The question is which of 14 crystals of three elements reaches a volume per atom of 13.100 Å³ within 0.600 Å³. Calculations with PBE in Quantum ESPRESSO address one candidate at a time. For each candidate the mean atomic mass is known in advance:

| candidate | structure | mean atomic mass (u) |
|---|---|---|
| Hf2NbO6 | P-3m1 | 61 |
| SrMgH4 | P4/mmm | 19 |
| Ga3AlAs4 | P-43m | 67 |
| MnFeCo6 | P4/mmm | 58 |
| BaSrO2 | P4/mmm | 64 |
| CaZn3Te4 | Amm2 | 93 |
| MgTaHg6 | P-6m2 | 176 |
| NbAl3O7 | Cmmm | 26 |
| ScGaN2 | P-4m2 | 36 |
| PbSnS2 | R-3m | 98 |
| NiPdGe2 | P2_1/c | 78 |
| LaAlSi | P-6m2 | 65 |
| CsNa3F4 | Pm-3m | 35 |
| MgTeO | R3 | 56 |

Guide for the choice: in earlier results on crystals of three elements, those with a higher mean atomic mass mostly had a larger volume per atom.

First candidate: MgTeO. Its volume per atom is 17.595 Å³. Too high. Next is CsNa3F4, with the lower mean atomic mass of 35 u, giving 18.880 Å³. CsNa3F4 moves the value away from the target. The rule of thumb fails here, and mean atomic mass is not the only factor. The search continues. A candidate with a lower mean atomic mass should bring the value down. The next one is SrMgH4, whose mean atomic mass is 19 u, and it gives 12.555 Å³. With a target of 13.100 Å³, this crystal meets the criterion, and no further crystals are needed.